### Setting the volume per atom of Pt4Si3Ge (Pm) by means of strain along [100] under uniaxial stress

The task is to find the strain along [100] under uniaxial stress at which the volume per atom of Pt4Si3Ge (Pm) reaches 15.75 Å³, within 0.01 Å³. Calculations with PBE in CP2K 2026.2 answer this. Calculations are available only at -2.4, -1.2, 0, +1.2 and +2.4 %.

A first calculation at 0 % yields 15.81 Å³.

A result that is too high calls for a change of setting. The change is chosen because stretching a crystal usually gives it more volume. -2.4 % is taken next. It yields 15.68 Å³.

By a straight line through the last two results, the target lies at about -1.1 %. Of the available settings, -1.2 % is nearest. It yields 15.75 Å³.

The result matches the target of 15.75 Å³ within the tolerance. No further run is needed.